**Selecting among crystals of three elements by minimum direct gap**

Which of 16 crystals of three elements has a minimum direct gap of 0.98 eV, within 0.20 eV? We answer this by calculating the minimum direct gap of one candidate after another with PBEsol0 in PySCF. The calculations start from structures previously relaxed with PBE. Below, each candidate is listed with its known mean atomic mass.

```
candidate,structure,mean atomic mass (u)
AlBN2,P3m1,16.5
LiPbI3,cubic perovskite,119.0
PbTiO3,cubic perovskite,60.6
Al2GaAs3,P3m1,58.1
SrTiO3,cubic perovskite,36.7
Ge2SeS,Pmm2,64.1
Al2PN,Pmc2_1,24.7
Al3InSb4,Amm2,85.4
HfGeO3,Amm2,59.8
AlBSb2,P-4m2,70.3
Al4SbAs3,R3m,56.8
Cd2HgTe3,P3m1,134.7
GaAlSb2,P-4m2,85.1
Li3SbTe4,P-43m,81.6
SiSnC2,P6_3mc,42.7
SnPb3S4,P4/mmm,108.6
```

The choice of candidates follows a trend from earlier results for crystals of three elements: a higher mean atomic mass mostly comes with a smaller minimum direct gap.

1. As the first candidate, Al4SbAs3 has a minimum direct gap of 1.88 eV.
2. Since the result exceeds the target, the next candidate has a higher mean atomic mass. This is Li3SbTe4 (81.6 u), which gives 2.17 eV.
3. The result for Li3SbTe4 moved away from the target, against the rule of thumb, so the mean atomic mass is not the only factor. The search continues. Being above the target, the result calls for a higher mean atomic mass. The next candidate, SnPb3S4 at 108.6 u, gives 0.97 eV.

The search is thus complete after three runs, with this crystal as the result.